We seek the biaxial strain in the (010) plane at which WMoN2 (Pmm2) has a Fermi velocity of 5.63 ×10⁵ m/s (tolerance 0.01 ×10⁵ m/s). The Fermi velocity is calculated with PBE, using Elk 10.4.9. Before these calculations, the structures were relaxed with LDA. Calculations can only be run at the following settings: -1, -0.5, 0, +0.5 and +1 %.

The first run, at 0 %, gives 5.70 ×10⁵ m/s. Too high, but the direction cannot be judged from one point. A second run at −0.5 % gives 5.74 ×10⁵ m/s. Linearly, the target would lie at about +0.88 %. The closest setting available is +1 %. It gives 5.61 ×10⁵ m/s. The target lies between the results at 0 % and +1 %, so we try +0.5 %, in between. It gives 5.66 ×10⁵ m/s. Between the neighbouring settings +0.5 % and +1 % the result passes 5.63 ×10⁵ m/s, but neither comes within the tolerance. The best available is +1 %, giving 5.61 ×10⁵ m/s. Drawing a straight line between the two results, the target would be reached at about +0.80 %.